This search concerned the share of Al replaced by In needed for AlBN2 (P3m1) to reach a band gap of 1.9 eV, within 0.2 eV. The band gap was calculated with PBEsol, using VASP 6.6.1. Runs were possible at 0, 33.3, 66.7 and 100 % and at no intermediate or further settings.

The first value obtained, at 100 %, was 0.8 eV. At the outermost setting the value was too low. This left the settings on one side only, and of these 66.7 % was taken next. It gave 2.0 eV. The search was therefore finished, having reached 1.9 eV within the tolerance. By interpolation between the runs, the value of exactly 1.9 eV would have been obtained at about 69.5 %.